## Finding the pressure at which ZrHfO4 (Pc) reaches a set effective electron mass

For ZrHfO4 (Pc), find the pressure at which the effective electron mass comes to 1.459 mₑ within 0.010 mₑ. Each run is a calculation with PBE in VASP. Results can be obtained for 0, 1.5, 3 and 4.5 GPa, and for no other settings.

A first calculation at 0 GPa yields 1.605 mₑ. At the outermost setting the value was already too high. The remaining settings therefore all lie on one side, and 3 GPa comes next, giving 1.458 mₑ.

The search therefore ends here, after two runs, with a result close enough to 1.459 mₑ. Between the runs, an interpolation gives about 2.98 GPa for exactly 1.459 mₑ.